To find the strain along [0001] under uniaxial stress at which Ga2CS (R3m) has a transverse strain of -0.115 % (within 0.020 %), I did a series of MACE-MPA-0 runs with MACE. The set-up only allows runs at -2, -1, +1 and +2 %, so I can't check any intermediate values.

At +2 %, the starting point, the result was -0.188 %.
Because a crystal that is stretched in one direction usually shrinks across it, a value that is too low tells you which side of the range to search. I therefore went to +1 % and got -0.104 %.
That falls within the tolerance, so no further runs were needed.